We want the share of Sr replaced by Ca that brings the transverse speed of sound of SrTe (rock salt) to 2.299 km/s, to within 0.010 km/s. Calculations with PBEsol in VASP are used to find it. Calculations are available only at the following settings: 0, 25, 50, 75 and 100 %.

We start at 100 % and obtain 2.386 km/s. With the first result too high and the first setting already at the edge of the range, there is only one direction left to search. Running 50 % next gives 2.222 km/s. From a straight line through the last two points, the target should lie near 73 %. The nearest setting we can use is 75 %, and it gives 2.296 km/s. The result is within the tolerance, which ends the search.